# Selecting among films that contain platinum by surface energy

Which of 12 films that contain platinum reaches a surface energy of 1.2 J/m², within 0.1 J/m²? Candidates are calculated one after another with PET-OMAD-S in UPET.

The table lists the mean nearest-neighbour distance of every candidate, taken from earlier calculations.

| candidate | crystal structure | film | mean nearest-neighbour distance (Å) |
|---|---|---|---|
| AgPtBi2(11-20) | P-3m1 | 8.9 Å | 2.753 |
| PtSn2(111) | fluorite | 3.8 Å | 2.761 |
| Ni3Pd2PtSi3(010) | Amm2 | 5.3 Å | 2.325 |
| InPt4Sb(010) | C2/m | 4.0 Å | 2.552 |
| Lu2Pt2BiSb(11-20) | R3m | 9.2 Å | 2.728 |
| Al2Pt(111) | antifluorite | 13.6 Å | 2.521 |
| Pt3W(100) | I4/mmm | 5.9 Å | 2.684 |
| Al4CuPt(100) | I422 | 6.1 Å | 2.489 |
| NiPtSi2(100) | Pmn2_1 | 10.5 Å | 2.313 |
| In2Pt(111) | antifluorite | 3.7 Å | 2.734 |
| PdPtS2(110) | Pmm2 | 9.0 Å | 2.270 |
| PtP2(001) | Pa-3 | 11.4 Å | 2.243 |

Earlier results for films that contain platinum show that those with a larger mean nearest-neighbour distance mostly have a lower surface energy. This guides the choice of the next candidate.

The search starts with PtSn2(111): surface energy is 0.7 J/m². To raise the value, InPt4Sb(010) (mean nearest-neighbour distance 2.552 Å, so smaller) is tried: 1.6 J/m². The last two results, joined by a straight line, point to a mean nearest-neighbour distance of about 2.645 Å. Next is Pt3W(100) (2.684 Å): 2.6 J/m². Pt3W(100) shifted the value the wrong way. Mean nearest-neighbour distance does not account for everything here. To bring the value down, AgPtBi2(11-20) (mean nearest-neighbour distance 2.753 Å, so larger) is tried: 0.7 J/m². From a straight line through the last two points, the target lies at a mean nearest-neighbour distance of roughly 2.735 Å. In2Pt(111), with 2.734 Å, comes closest and gives 0.8 J/m². The value is too low. Lu2Pt2BiSb(11-20), whose mean nearest-neighbour distance is smaller at 2.728 Å, gives 1.1 J/m². The result lies within the tolerance, so the search stops at this crystal.